Finding the biaxial strain in the (001) plane that gives Pt4TeSe4S3 (Pm) the wanted volume per atom

The task is to find out at which biaxial strain in the (001) plane the volume per atom of Pt4TeSe4S3 (Pm) equals 21.29 Å³, within 0.03 Å³, using calculations with rev-vdW-DF2 in VASP. Only the settings -1, 0, +1 and +2 % can be used for the runs, so we have to pick from this list.

The calculation at 0 % comes first and gives 21.51 Å³.

Our result is too high, so we need to move the setting. We know that stretching a crystal usually gives it more volume. That points us to -1 %, which gives 21.28 Å³. That is close enough to the target of 21.29 Å³, so the search stops here after two runs.